This brief records a search for the biaxial strain in the (100) plane that brings the in-plane stress of Cu2SnS3 (Cc) to 1.55 GPa, to within 0.20 GPa, using PBEsol as implemented in VASP. Results can be obtained at -1.6, -0.8, +0.8 and +1.6 %. Intermediate or additional settings are not available.

The first run, at −0.8 %, gives −1.16 GPa. At this stage the result is too low. It is known that more stretching needs more tensile stress. The search therefore moves to +1.6 %, where the value is 2.22 GPa. From the last two runs, a linear estimate puts the target at approximately +1.12 %. The nearest setting that can be used is +0.8 %, which gives 1.13 GPa. No available setting meets the tolerance. The target of 1.55 GPa lies between the results for +0.8 % and +1.6 %, which are neighbouring settings, yet neither result is close enough. The nearest is +0.8 %, with 1.13 GPa. Linear interpolation between the two results reaches the target at about +1.11 %.